We want the minimum direct gap of BP (zinc blende) to come to 3.36 eV, give or take 0.02 eV, by changing the strain along [111] under uniaxial stress. Each run is a calculation with PBE in GPAW 26.7.0. The crystal structures used here had been relaxed beforehand with PBEsol. Only the following settings are available for runs: -3, -2, -1 and 0 %.

The first run, at 0 %, gives 3.48 eV. The result at the extreme setting exceeds the target, which leaves settings on a single side. Of these, -2 % is the next to run, and it returns 3.24 eV. A straight line through the last two runs reaches the target at about -1.0 %. The nearest available setting is -1 %, which gives 3.36 eV. That is within the tolerance, and the search is complete.